**The share of Sn replaced by Si that gives Sn (I4_1/amd) a chosen lattice parameter c**

Runs with PBEsol in VASP search for the share of Sn replaced by Si that brings the lattice parameter c of Sn (I4_1/amd) to 2.65 Å, within 0.03 Å. At 0, 33.3, 66.7, 83.3 and 100 % a run is possible, and at no other setting.

A first calculation at 33.3 % returns 3.09 Å. Above target. A second run at 0 % is needed to see the direction, and it gives 3.21 Å. That moved away from the target. On the other side, at 66.7 %, the value is 3.08 Å. Right direction, too short a step. Moving on to 83.3 % gives 2.94 Å. That step moved toward the target, not far enough. A run at 100 % yields 2.63 Å. This lies within the tolerance. Done in five runs. By interpolation between runs, about 98.9 % would give exactly 2.65 Å.